How to screen crystals of space group R3 for a target elastic constant C11

This search goes through 10 crystals of space group R3 to find one with an elastic constant C11 of 337 GPa, within 8 GPa. The elastic constant C11 is calculated with SevenNet-0+D3(BJ) in SevenNet, one candidate at a time.

Earlier calculations give the mean nearest-neighbour distance of each candidate, listed in the table below.

```
candidate  mean nearest-neighbour distance (Å)
NaLiTa2O6                                 1.99
ScIn3O6                                   2.12
Na2TaNbO6                                 2.02
Mg2ZrSiO6                                 1.89
Mg2TiSiO6                                 1.86
Mg2HfSiO6                                 1.89
Sc3BiO6                                   2.10
Ru4SiGe3                                  2.43
KLiNb2O6                                  2.00
Sc2Br3F3                                  2.28
```

What do earlier results for crystals of space group R3 tell us? Mostly, a larger mean nearest-neighbour distance goes together with a lower elastic constant C11, and we will let this guide the choice. First on the list is Mg2ZrSiO6, which gives an elastic constant C11 of 320 GPa. That falls short, so the next candidate is Mg2TiSiO6, with a smaller mean nearest-neighbour distance of 1.86 Å. Its result is 333 GPa. That value is close enough to the target of 337 GPa, and this crystal is the one the search was after. It took two runs.